## The biaxial strain in the (11-20) plane required for a chosen density in AlInO3 (R3c)

The density of AlInO3 (R3c) depends on the biaxial strain in the (11-20) plane. We seek the setting that gives 5.798 g/cm³, within 0.020 g/cm³, using calculations with PBEsol in SIESTA 5.4.2. Calculations are available only at the following settings: 0, +1.5, +3 and +4.5 %.

The first run, at 0 %, gives 6.152 g/cm³.

We know from physics that stretching a crystal usually lowers its density. With the present value too high, the appropriate next setting is +1.5 %, and the calculation there gives 6.029 g/cm³.

Drawing a straight line through the two most recent points, we expect the target at roughly +4.3 %. The closest setting we can use is +4.5 %. It gives 5.799 g/cm³.

The result is within the tolerance, so the target of 5.798 g/cm³ is met and no further runs are needed.